## Which of the crystals that contain platinum has the wanted mean nearest-neighbour distance

Which of 15 crystals that contain platinum has a mean nearest-neighbour distance of 2.77 Å, within 0.02 Å? The mean nearest-neighbour distance is calculated with OFR2 in VASP, one candidate at a time. Below, each candidate is listed with its mean atomic mass, which is known beforehand.

| candidate | structure | mean atomic mass (u) |
|---|---|---|
| Au3Pt2 | R-3m | 196.21 |
| PtRu | WC type | 148.07 |
| VPt | CsCl type | 123.01 |
| Nb2Al3Pt | P6_3/mmc | 76.97 |
| Fe3Pt | Cu3Au type | 90.65 |
| CdPt | P4/mmm | 153.75 |
| GdMg2Pt9 | R-3m | 163.47 |
| AlPt7 | Fm-3m | 174.07 |
| NiPtSiGe | Pmn2_1 | 88.62 |
| PtMo | Pmma | 145.52 |
| Ni3PtSi8 | Pm-3m | 49.65 |
| PdPtSiGe | Pmn2_1 | 100.55 |
| Co7Pt | Fm-3m | 75.95 |
| FePt3 | P4/mmm | 160.27 |
| PtSi | Pnma | 111.58 |

Among crystals that contain platinum, a higher mean atomic mass mostly goes with a larger mean nearest-neighbour distance, according to earlier results. We use this to choose the next candidate. The first candidate is PdPtSiGe, with a mean nearest-neighbour distance of 2.45 Å. The result is below the target. We therefore turn to a crystal with a higher mean atomic mass, namely AlPt7 (174.07 u), and obtain 2.76 Å. Its value matches the target of 2.77 Å within the tolerance, and the search stops after two runs.